Which of 13 films that contain silicon has an ionisation energy of 5.132 eV (tolerance 0.080 eV)? Candidates are evaluated sequentially with PBEsol in GPAW. For each candidate, the mean nearest-neighbour distance is available from earlier calculations and is given in the table below.

```
candidate	crystal structure	film	mean nearest-neighbour distance (Å)
Y2Si2O7(110)	C2/m	16.1 Å	1.746
SiPbC2(11-20)	P3m1	5.1 Å	1.910
ZrSiN2F2(010)	Fdd2	4.9 Å	1.745
Si4Br(0001)	–	13 Å, H-capped, Br at the surface	2.301
TiSiC2(11-20)	P3m1	9.7 Å	1.883
Al2CuSiN4(11-20)	P-6m2	6.3 Å	1.816
Si2Ge2SnC(11-20)	P3m1	3.8 Å	2.129
Ge2SiN4(010)	P2_1/m	4.5 Å	1.745
MoSiC2(11-20)	P6_3mc	6.2 Å	1.870
SiO2(001)	P4_32_12	4.6 Å	1.584
Lu2Si2O7(110)	C2/m	15.9 Å	1.739
Si3Ge4C(010)	Cm	3.8 Å	2.102
ZnSiO3(11-20)	R3m	6.3 Å	1.742
```

The selection is guided by earlier results for films that contain silicon: in these, the ionisation energy mostly falls as the mean nearest-neighbour distance rises. The first calculation, for Si3Ge4C(010), yields 4.949 eV. The result is too low. Next is a crystal with a smaller mean nearest-neighbour distance: SiPbC2(11-20), with 1.910 Å. It gives 4.529 eV. Contrary to the rule, the result for SiPbC2(11-20) is further from the target. Mean nearest-neighbour distance therefore does not fully control the result. We were below the target. Following the rule of thumb, we tried Y2Si2O7(110), whose mean nearest-neighbour distance of 1.746 Å is smaller. The result was 6.375 eV. A straight line through the last two results places the target at a mean nearest-neighbour distance of about 1.856 Å. The closest remaining candidate is MoSiC2(11-20) (1.870 Å), which gives 4.816 eV. From a linear fit to the last two results, the target corresponds to a mean nearest-neighbour distance near 1.845 Å. Al2CuSiN4(11-20), at 1.816 Å, is calculated next: 5.193 eV. As this result lies within tolerance of the target value, this crystal is the one sought.